Using the unnamed code with r2SCAN, we search for the shear strain between [110] and [001] at which the minimum optical phonon frequency of BaZrO3 (cubic perovskite) equals 86.0 cm⁻¹ to within 0.9 cm⁻¹. The settings open to us are limited to 0, +1.5, +3 and +4.5 %, so only these can be considered.

At 0 %, the first calculation yields 104.3 cm⁻¹.

Too high at the first, end-of-range setting. That leaves settings on one side only. The next, +1.5 %, gives 98.2 cm⁻¹.

By a linear estimate through the last two runs, the target lies near +4.5 %. The run at +4.5 %, the nearest available setting, gives 85.4 cm⁻¹.

The result is within the tolerance of the target value, so no further runs are needed. In total the search took three runs.